This search aims to find the pressure at which WSe2 (P6_3/mmc) attains a band gap of 1.171 eV, to within 0.020 eV, using HSE06@PBE calculations in GPAW 26.7.0. Before these calculations, the structures had been relaxed with PBE+D3(BJ). Only the settings 0, 1.5, 3 and 6 GPa were available for the calculations, and any answer must be drawn from them.

We begin at 3 GPa, which yields 1.085 eV. The value is too low. Because one run cannot indicate the direction, a second one at 0 GPa is needed, and it gives 1.262 eV. A straight line through the last two runs reaches the target at about 1.5 GPa. The nearest available setting is 1.5 GPa, which gives 1.164 eV. This lies within the tolerance, so the search ends here.